Here we search 15 crystals of three elements for a density of 5.5 g/cm³. The tolerance is 0.3 g/cm³. We calculate one candidate after the other with PW91 in SIESTA.

We do not need to calculate the mean atomic mass. It is known for all candidates:

| candidate | mean atomic mass (u) |
|---|---|
| ZrNb5C6 (C2/m) | 52.32 |
| ZnCdTe2 (P-4m2) | 108.25 |
| ZrTiO4 (I4_1/a) | 33.85 |
| ZrHfN2 (R-3m) | 74.43 |
| Sr2Cd5Pd5 (P-6m2) | 105.78 |
| B2PN (P-4m2) | 16.65 |
| CdCuAg (Imma) | 94.61 |
| Ga4Ni3Pt (R3) | 81.26 |
| Ga2InAs3 (P3m1) | 79.84 |
| NaNbS2 (P6_3/mmc) | 45.00 |
| Sc3SnB (Pm-3m) | 52.88 |
| Na3BrO (Pm-3m) | 32.97 |
| InCuPd2 (P-6m2) | 97.80 |
| LuVO4 (I4_1/a) | 48.32 |
| VInO4 (I4_1/a) | 38.29 |

Earlier results for crystals of three elements show that those with a higher mean atomic mass mostly have a higher density. We use this to guide the choice.

The first candidate is Na3BrO. Its density comes out as 2.8 g/cm³. Too low. The next candidate should have a higher mean atomic mass. We choose ZrHfN2, whose mean atomic mass is 74.43 u, and get 10.3 g/cm³. A linear estimate through the last two points gives a mean atomic mass of about 47.90 u. Among the remaining crystals, LuVO4 is nearest (48.32 u). We get 6.9 g/cm³. The linear estimate from the last two results is a mean atomic mass of about 37.57 u. VInO4, at 38.29 u, is the nearest one left. Its result is 5.5 g/cm³. So the search ends here, after four runs. This is the crystal we wanted.